**Searching elemental crystals for a target degree of spin polarisation near the Fermi level**

We searched 8 elemental crystals for a degree of spin polarisation near the Fermi level of 67 % (tolerance 1 %), calculating one candidate after another with r2SCAN in GPAW.

The mean nearest-neighbour distance of each candidate is already known from earlier calculations:

| candidate | structure | mean nearest-neighbour distance (Å) |
|---|---|---|
| Fe | bcc | 2.49 |
| Co | bcc | 2.43 |
| Ni | hcp | 2.45 |
| Ni | bcc | 2.39 |
| Mn | bcc | 2.42 |
| Ni | fcc | 2.46 |
| Ti | bcc | 2.82 |
| Co | fcc | 2.49 |

For elemental crystals, earlier results show that a larger mean nearest-neighbour distance mostly goes with a lower degree of spin polarisation near the Fermi level. The choice of candidate follows this.

We began with Ni (bcc), which gives 73 %. The value is too high, so the next candidate, Co (bcc), has a larger mean nearest-neighbour distance (2.43 Å). It yields 72 %. The result is above the target, so we moved to Ni (hcp), whose mean nearest-neighbour distance is larger at 2.45 Å. It gives 82 %. Ni (hcp) does not follow the rule of thumb: its result lies further from the target, so the mean nearest-neighbour distance alone is not enough. We continued. To come down, the next choice is Fe, whose mean nearest-neighbour distance of 2.49 Å is larger. It gives 66 %. This meets the target of 67 %, so it is the crystal in question.